For Ga2InP3 (R3) I wanted the pressure at which the mean nearest-neighbour distance reaches 2.3679 Å, within 0.0020 Å. I searched for it with PBE calculations in VASP 6.6.1. The available settings are 0, 1.5, 3 and 4.5 GPa. No runs are possible between or beyond these values.

I started at 1.5 GPa, which gave 2.3970 Å. The value so far is too high. Since pressure usually brings the atoms closer together, I moved to 3 GPa, which gave 2.3821 Å. A linear estimate from the last two runs points to about 4.4 GPa. I used 4.5 GPa, the closest available setting, and it gave 2.3684 Å. Since this lies within the tolerance, no further runs were needed. The search took three runs in total.